Among 10 crystals that contain aluminium, one is sought whose electronic permittivity is 8.348, within 0.100. Each candidate is calculated in turn, using r2SCAN in the unnamed plane-wave code. These calculations start from structures relaxed with PBEsol. For each candidate, the minimum direct gap is already known from earlier calculations. The following table gives these values.

```json
[
  {"candidate": "GaAlAs2 (Pmc2_1)", "minimum direct gap (eV)": 1.500},
  {"candidate": "ScAlGaN3 (P3m1)", "minimum direct gap (eV)": 3.056},
  {"candidate": "GaAlN2 (Pmc2_1)", "minimum direct gap (eV)": 3.544},
  {"candidate": "AlCuO2 (R-3m)", "minimum direct gap (eV)": 2.869},
  {"candidate": "AlCuSe2 (R-3m)", "minimum direct gap (eV)": 2.126},
  {"candidate": "ScAl2Ga3N6 (P3m1)", "minimum direct gap (eV)": 3.118},
  {"candidate": "Al2GaInN4 (I-4)", "minimum direct gap (eV)": 2.548},
  {"candidate": "AlB2N3 (P3m1)", "minimum direct gap (eV)": 5.438},
  {"candidate": "LiAlO2 (R-3m)", "minimum direct gap (eV)": 7.500},
  {"candidate": "ScAlN2 (C2/m)", "minimum direct gap (eV)": 2.159}
]
```

Earlier results for crystals that contain aluminium show that those with a larger minimum direct gap mostly have a lower electronic permittivity. This guides the choice.

1. The search begins with Al2GaInN4, which gives 5.185.
2. The result is too low. The next candidate is GaAlAs2, with a smaller minimum direct gap of 1.500 eV. It gives 9.502.
3. On a straight line through the last two points, the target lies at a minimum direct gap of about 1.780 eV. AlCuSe2, with 2.126 eV, is nearest among those left. Its result is 6.919.

No crystal met the target. The search rule and the computed values together suggest a minimum direct gap of 1.500 eV to 2.126 eV. Every untried candidate lies outside this range. In total, three runs were made. The closest result was 9.502, obtained for GaAlAs2.